The aim was to find the biaxial strain in the (0001) plane for which the volume per atom of TaW4C5 (P-6m2) equals 10.9 Å³ within 0.1 Å³. All runs used SevenNet-l3i5 in SevenNet 0.13.0. Calculations are available only at the following settings: 0, +1.5, +3 and +4.5 %.

At 0 %, the calculation gives 10.7 Å³. It is known that stretching a crystal usually gives it more volume. As the value so far was too low, the search moved to +3 %, where the result was 11.2 Å³. A straight line through the last two runs reaches the target at about +1.2 %. The nearest available setting, +1.5 %, gives 10.9 Å³. With the target of 10.9 Å³ reproduced within the tolerance, the search is complete.